Among 12 crystals of two elements, a bulk modulus of 189.6 GPa (tolerance 10.0 GPa) is sought. Each candidate is calculated in turn with PBEsol using the unnamed code.

The table lists the volume per atom of every candidate, taken from earlier calculations.

```json
[
  {"candidate": "LiPt5 (P6/mmm)", "volume per atom (Å³)": 17.249},
  {"candidate": "HfO2 (rutile)", "volume per atom (Å³)": 12.481},
  {"candidate": "YMg (CsCl type)", "volume per atom (Å³)": 26.559},
  {"candidate": "Pt2B (P4/mmm)", "volume per atom (Å³)": 12.784},
  {"candidate": "InAs (wurtzite)", "volume per atom (Å³)": 28.208},
  {"candidate": "Ni2W (Cmcm)", "volume per atom (Å³)": 11.990},
  {"candidate": "RuW (WC type)", "volume per atom (Å³)": 14.533},
  {"candidate": "AlIr7 (Fm-3m)", "volume per atom (Å³)": 13.960},
  {"candidate": "SnO2 (Pbcn)", "volume per atom (Å³)": 11.931},
  {"candidate": "MoC (NiAs type)", "volume per atom (Å³)": 10.253},
  {"candidate": "TiW2 (I4/mmm)", "volume per atom (Å³)": 15.602},
  {"candidate": "TiMo6 (C2/m)", "volume per atom (Å³)": 15.308}
]
```

Among crystals of two elements, a larger volume per atom mostly goes with a lower bulk modulus, according to earlier results. The search uses this.

1. The search starts with AlIr7, which gives 350.7 GPa.
2. The value is above the target, so InAs comes next. Its volume per atom, 28.208 Å³, is larger, and its result is 55.6 GPa.
3. The result falls short of the target. Next is a crystal with a smaller volume per atom, TiW2 (15.602 Å³), which gives 228.6 GPa.
4. Linear estimate: volume per atom about 18.444 Å³. Nearest remaining candidate: LiPt5, at 17.249 Å³. Result: 186.5 GPa.

This is the crystal that was looked for, after four runs.